Target: a mean nearest-neighbour distance of 1.8764 Å (within 0.0007 Å) for ScAlGaInO6 (Cm). The biaxial strain in the (001) plane is varied and each setting is calculated with PBEsol in VASP 6.6.1. The entries for this crystal cover -1.2, 0, +1.2 and +2.4 % and no other settings.

Starting at 0 %, the run gives 1.8668 Å. The current result is too low, and stretching a crystal usually moves its atoms apart. The search therefore moves to +2.4 %. This gives 1.8763 Å. The result meets the target of 1.8764 Å within the tolerance. The search is complete.